We want the pressure that brings the lattice parameter a of SiPbP2 (P3m1) to 3.6293 Å, allowing 0.0100 Å either way. Calculations with PBE+D3(BJ) in GPAW settle this. The workflow supports runs at 0, 2, 4 and 8 GPa and at no other settings.

The starting point is 0 GPa, with a result of 3.7222 Å. The value so far is too high. Since pressure usually shortens the lattice parameters, the next setting to try is 2 GPa, which gave 3.6776 Å. A linear estimate based on the last two runs gives about 4.2 GPa. The closest available choice is 4 GPa, which yields 3.6264 Å. That is within the tolerance, so the search stops here.